Using VASP with PBEsol, we search for the pressure at which the mean nearest-neighbour distance of Li3Ag2F5 (I4/mmm) equals 2.018 Å, allowing 0.002 Å. Runs can be performed at 0, 1.5, 3, 4.5 and 6 GPa, but not at any intermediate setting.

Starting at 0 GPa, we obtain 2.042 Å. The result so far is too high. Since pressure usually brings the atoms closer together, we move to 1.5 GPa, which gives 2.029 Å.

Fitting a straight line to the last two runs gives about 2.8 GPa. Running at 3 GPa, the nearest setting, yields 2.018 Å. This matches the target of 2.018 Å within the tolerance, so the search ends.

Below is a summary of every run so far, listed in the order they were done.

| pressure (GPa) | mean nearest-neighbour distance (Å) |
|---|---|
| 0 | 2.042 |
| 1.5 | 2.029 |
| 3 | 2.018 |